# Picking one of the films with (110) faces by its surface energy

I was looking for one among 11 films with (110) faces with a surface energy of 0.38 J/m², to within 0.02 J/m². Each candidate was calculated in turn in UPET using PET-MAD-S 1.6+D3(BJ).

Values of mean nearest-neighbour distance for all candidates were available from earlier calculations, as follows:

```
candidate     crystal structure    film  mean nearest-neighbour distance (Å)
Ga2BiSb(110)              I-42d   8.9 Å                                 2.67
GaCuS2(110)               I-42d   5.7 Å                                 2.22
KCl(110)              rock salt  13.5 Å                                 3.07
InSb(110)           zinc blende   6.9 Å                                 2.81
ZrGeTe4(110)             Cmc2_1  11.6 Å                                 2.73
AgGaS2(110)               I-42d   6.1 Å                                 2.28
HgSe(110)           zinc blende  10.9 Å                                 2.62
GaSb(110)           zinc blende  17.6 Å                                 2.63
CdS(110)            zinc blende  12.6 Å                                 2.49
SrB6(110)                 Pm-3m   5.9 Å                                 1.84
NaBr(110)             rock salt  10.5 Å                                 2.89
```

In earlier results for films with (110) faces, the surface energy was mostly lower when the mean nearest-neighbour distance was larger, which I used to pick the next candidate. The first candidate was GaSb(110), and its surface energy came out as 0.70 J/m². That was too high, so I took a crystal with a larger mean nearest-neighbour distance next: InSb(110), with a mean nearest-neighbour distance of 2.81 Å. It gave 0.60 J/m². Too high, so I moved to a larger mean nearest-neighbour distance and tried NaBr(110), whose mean nearest-neighbour distance is 2.89 Å. The result was 0.43 J/m². The result was above the target, so the next candidate needed a larger mean nearest-neighbour distance. I chose KCl(110) (3.07 Å), which gave 0.39 J/m². With this crystal inside the tolerance, the search was complete after four runs.